Tuning the mean nearest-neighbour distance of KCa4AsO3 (P-6m2) by biaxial strain in the (10-10) plane

This search concerned the biaxial strain in the (10-10) plane needed for KCa4AsO3 (P-6m2) to reach a mean nearest-neighbour distance of 2.3581 Å, within 0.0010 Å. The mean nearest-neighbour distance was calculated with PBE, using VASP. Runs were possible at -3, -2, -1 and 0 % and at no intermediate or further settings.

Starting at 0 %, the first result was 2.3876 Å. The value so far was too high. Since stretching a crystal usually moves its atoms apart, the next run used -2 %, which gave 2.3676 Å. A straight line through the last two runs reached the target at about -3.0 %. The nearest available setting was -3 %, which gave 2.3577 Å. This was within the tolerance, and the search ended there.

The complete sequence of runs is summarised in the table that follows.

| strain (%) | mean nearest-neighbour distance (Å) |
|---|---|
| 0 | 2.3876 |
| -2 | 2.3676 |
| -3 | 2.3577 |